The task is to find, among 8 crystals that contain selenium, one with a band gap of 2.129 eV to within 0.080 eV. I run r2SCAN in GPAW for one candidate after another.

The table gives the formation energy of each candidate, taken from earlier calculations.

```json
[
  {"candidate": "SnPb5Se3S3 (C2/m)", "formation energy (eV/atom)": -0.63},
  {"candidate": "Cs6Se2ICl (P-6m2)", "formation energy (eV/atom)": -1.41},
  {"candidate": "Bi2SbSe3 (P-3m1)", "formation energy (eV/atom)": -0.09},
  {"candidate": "GeSn3Se4 (P4/mmm)", "formation energy (eV/atom)": -0.32},
  {"candidate": "Ba3CaRu2Se9 (P-3m1)", "formation energy (eV/atom)": -1.10},
  {"candidate": "Hg3PbSe4 (P-43m)", "formation energy (eV/atom)": -0.29},
  {"candidate": "Mg2HgSe2S (Cmc2_1)", "formation energy (eV/atom)": -1.10},
  {"candidate": "Ge4TeSeS2 (I-4m2)", "formation energy (eV/atom)": -0.07}
]
```

In earlier results for crystals that contain selenium, the band gap mostly went down when the formation energy went up. This guides the search.

First I calculate GeSn3Se4 and get 0.000 eV.

Below the target. A crystal with a lower formation energy comes next, Cs6Se2ICl with −1.41 eV/atom, giving 2.107 eV.

The result lies within the tolerance, so this crystal is the one sought.